Density of HfSiC2 (P3m1) as a function of pressure

Target: a density of 7.425 g/cm³ for HfSiC2 (P3m1), within 0.010 g/cm³. Variable: pressure. Method: PET-OMAD-S in UPET. The set of possible settings is fixed. It consists of 0, 2, 4 and 6 GPa.

The search begins at 0 GPa, with a result of 7.345 g/cm³. Because pressure raises the density and the current value is too low, the next setting to try is 2 GPa. This yields 7.431 g/cm³. The result is close enough to the target 7.425 g/cm³. No further run is needed. For exactly 7.425 g/cm³, interpolation gives about 1.86 GPa.